We ask at which strain along [010] under uniaxial stress the transverse strain of TiO2 (C2/m) reaches -0.5 %, within 0.1 %. PET-OMAD-S calculations in UPET 0.3.1 answer this. Calculations are available only at -2, -1, +1 and +2 %.

A first run at -2 % yields 0.7 %.

The value so far is too high. Since a crystal that is stretched in one direction usually shrinks across it, the next run uses -1 %. It gives 0.3 %.

A straight line through the last two runs reaches the target at about +1.0 %. The nearest available setting is +1 %. It gives -0.3 %.

Drawing a straight line through the last two results points to about +1.7 %. At the nearest setting, +2 %, the result is -0.6 %.

The target is reached within the tolerance. In total, four runs were made.